The task is to find the biaxial strain in the (100) plane at which the band gap of CsPbBr2Cl (P4/mmm) reaches 1.78 eV, to within 0.01 eV. Calculations with rSCAN in GPAW 26.7.0 are used to answer it. Structural relaxation was carried out separately, with r2SCAN, prior to these calculations. The settings that can be calculated are -1.6, -0.8, 0, +0.8 and +1.6 %. Values in between cannot be run.

At 0 % the result is 2.01 eV.
Too high, and the direction is not yet known, so a second point was taken at -0.8 %, giving 1.90 eV.
A straight line through the last two runs suggests -1.67 %. The nearest setting that can be used is -1.6 %, giving 1.78 eV.
This is within tolerance of the target, so the search ends after three runs.